# Finding the shear strain between [0001] and [11-20] that gives B6As (R-3m) a chosen minimum direct gap

I want to find the shear strain between [0001] and [11-20] at which B6As (R-3m) has a minimum direct gap of 2.45 eV, within 0.01 eV. For this I use PBEsol in VASP. My calculations are limited to the following settings: 0, +0.75, +1.5 and +2.25 %.

The first run, at 0 %, gives 2.66 eV. My first run used a setting at one end of the range, and the value came out too high. That leaves settings on one side only, so I try +1.5 % next, which gives 2.52 eV. Drawing a straight line through the last two results, I expect the target near +2.25 %. I take the closest available setting, +2.25 %, and get 2.45 eV. The result lies within the tolerance of the target, so I am done after three runs.

All the runs I went through are set out below in the order in which they were done.

```json
[
  {"strain (%)": 0, "minimum direct gap (eV)": 2.66},
  {"strain (%)": 1.5, "minimum direct gap (eV)": 2.52},
  {"strain (%)": 2.25, "minimum direct gap (eV)": 2.45}
]
```